# Finding the biaxial strain in the (001) plane that gives Ge3Sn3N8 (Pm) a desired volume per atom

We want to find the biaxial strain in the (001) plane at which Ge3Sn3N8 (Pm) has a volume per atom of 14.516 Å³, to within 0.020 Å³, using PBEsol calculations in GPAW. Calculations are available only at the following settings: 0, +0.75, +1.5 and +2.25 %.

A first calculation at 0 % yields 14.251 Å³. With the result too low, we can rely on a simple physical fact: stretching a crystal usually gives it more volume. The setting that this suggests next is +1.5 %, and it gives 14.507 Å³. Since this agrees with 14.516 Å³ within the tolerance, the search is complete after two runs.